The biaxial strain in the (001) plane at which the strain normal to the plane of Nb (bcc) reaches 1.9 %, within 0.4 %, was determined from r2SCAN calculations performed with the unnamed plane-wave code. Only the settings -3, -1.5, +1.5 and +3 % could be sampled in the calculations.

The first calculation, performed at -3 %, yielded 3.4 %. The value obtained so far was too high. Since a crystal that is stretched in a plane usually gets thinner across it, the search moved to +1.5 %, which gave -1.7 %. A linear estimate from the previous two runs suggests -1.7 %. Accordingly, -1.5 % was chosen as the nearest available setting, yielding 1.7 %. Agreement within the tolerance was thereby reached after three runs, and the search was ended.